**Finding the shear strain between [001] and [110] that gives MnNi (CsCl type) a desired mean nearest-neighbour distance**

To find out which shear strain between [001] and [110] gives MnNi (CsCl type) a mean nearest-neighbour distance of 2.523 Å, within 0.003 Å, we carry out a series of rSCAN calculations in VASP 6.6.1. Calculations are available only at the following settings: 0, +1.5, +3 and +4.5 %.

A first calculation at +3 % yields 2.489 Å. Since the result is too low and one point says nothing about the trend, we add a run at +1.5 %. It gives 2.507 Å. From a linear estimate based on the last two runs, the target should be reached near +0.2 %. The closest setting we can use is 0 %, and it yields 2.525 Å. This is close enough to 2.523 Å to end the search, which took three runs in total.